Calculations with AM05 in Quantum ESPRESSO 7.5 are made for one candidate at a time, to find which of 10 crystals that contain gallium has a minimum direct gap of 0.68 eV within 0.09 eV.

Values of the mean nearest-neighbour distance, obtained in earlier calculations, are given for each candidate in the following table.

```
candidate    structure  mean nearest-neighbour distance (Å)
GaAlP2            P3m1                                 2.36
GaAs       zinc blende                                 2.45
GaP        zinc blende                                 2.36
GaP           wurtzite                                 2.35
InGaZnO4           R3m                                 1.99
GaAlSb2            R3m                                 2.66
GaAlAs2           P3m1                                 2.46
AlGaIn2O6        P-6m2                                 1.97
GaAlN2            P3m1                                 1.91
GaN          rock salt                                 2.11
```

Earlier results for crystals that contain gallium indicate that a larger mean nearest-neighbour distance mostly comes with a smaller minimum direct gap, and the candidates are chosen with this in mind. The search starts with GaP (wurtzite), giving 1.29 eV. The value lies above the target. The next candidate, GaAlAs2, has a larger mean nearest-neighbour distance (2.46 Å) and yields 0.91 eV. This is too high, so a crystal with a larger mean nearest-neighbour distance is taken next: GaAlSb2, with 2.66 Å. It gives 0.29 eV. From the results so far and the rule that guided the search, the wanted crystal is expected to have a mean nearest-neighbour distance between 2.46 Å and 2.66 Å. No untried candidate falls in this range, so the search is ended here. The closest result was obtained for GaAlAs2, with 0.91 eV.